Effective hole mass across sheets that contain tellurium: search for a target value

The goal is an effective hole mass of 2.04 mₑ, with a tolerance of 0.07 mₑ. We go through 16 sheets that contain tellurium one at a time and calculate the effective hole mass with r2SCAN+rVV10 in VASP 6.6.1.

From earlier calculations, the minimum direct gap of every candidate is already known:

| candidate | form | minimum direct gap (eV) |
|---|---|---|
| SnSb2Te4 | single layer | 0.79 |
| ScInTe3 | 2 layers | 0.95 |
| GeSnSb4Te8 | single layer | 0.79 |
| Mo2TeS3 | single layer | 1.59 |
| Ge2Sb4Te5Se3 | single layer | 0.86 |
| SnSb2Te2Se2 | single layer | 0.57 |
| PbBi2Te4 | 2 layers | 0.93 |
| Sb4Te2Se3S | single layer | 1.11 |
| Bi2Te3 | 3 layers | 0.80 |
| WTe2 | 3 layers | 1.10 |
| Sb4Te3Se3 | 2 layers | 0.41 |
| InTe | 2 layers | 1.50 |
| MoTe2 | single layer | 1.17 |
| MoTe4Br | single layer | 1.33 |
| BiSbTe2S | single layer | 1.31 |
| W2TeS3 | 2 layers | 0.86 |

The choice follows a trend in earlier results for sheets that contain tellurium: where the minimum direct gap is larger, the effective hole mass is mostly larger as well.

The search begins with BiSbTe2S. Its effective hole mass comes out at 0.29 mₑ. To bring the result up toward the target, we choose a larger minimum direct gap: Mo2TeS3 with 1.59 eV, giving 3.48 mₑ. A linear estimate from the last two results points to a minimum direct gap near 1.46 eV. The closest remaining candidate is InTe, at 1.50 eV, and it yields 2.00 mₑ. That identifies the crystal in question, which ends the search after three runs.